Among 10 crystals of three elements, one with a maximum zone-centre phonon frequency without LO shift of 707.98 cm⁻¹ (within 20.00 cm⁻¹) is sought. Candidates are calculated one after the other with PBEsol in VASP.

Values of mean atomic mass are known in advance for all candidates and are shown below.

\begin{tabular}{lrr}
\hline
candidate & structure & mean atomic mass (u) \\
\hline
Zn3Se2S & I-4m2 & 64.4 \\
Al4Sb3As & P-43m & 68.5 \\
B2PN & I-42d & 16.7 \\
LiAlCu2 & Heusler & 40.3 \\
ZrRuN2 & R-3m & 55.1 \\
TiGeO3 & P4mm & 33.7 \\
Ca2PbO4 & Pbam & 50.2 \\
Ir2CS & P6\_3/mmc & 107.1 \\
NaCaP & P-62m & 31.3 \\
MgTiO3 & R3m & 24.0 \\
\hline
\end{tabular}

The choice was guided by a trend seen in earlier results for crystals of three elements: a higher mean atomic mass mostly comes with a lower maximum zone-centre phonon frequency without LO shift.

Starting with Ir2CS, a value of 381.97 cm⁻¹ is found. This is too low, so a crystal with a lower mean atomic mass is taken next: Al4Sb3As, with a mean atomic mass of 68.5 u. It gives 348.36 cm⁻¹. For Al4Sb3As, the result went the wrong way despite its mean atomic mass. Other factors besides mean atomic mass clearly play a part, so further candidates are calculated. To bring the result up, MgTiO3 was tried, having a lower mean atomic mass of 24.0 u. It gives 718.70 cm⁻¹. This is therefore the crystal that was being looked for, with the target of 707.98 cm⁻¹ met within tolerance.